This section determines the share of W replaced by Mo at which the formation energy of WO3 (P4/ncc) equals -1.980 eV/atom to within 0.010 eV/atom, using HSE06 calculations in the unnamed plane-wave code. Runs can be performed at 0, 25, 50, 75 and 100 % and at no other settings.

The initial run is made at 25 % and yields -2.047 eV/atom. The first result lies below the target, but the direction in which to proceed cannot be inferred from one run. At 75 %, the value is -1.915 eV/atom. From a linear estimate based on the last two runs, the target lies at about 50 %. The next run is therefore made at 50 %, the nearest available setting, and gives -1.979 eV/atom. The result is within the tolerance, so the search is complete after three runs.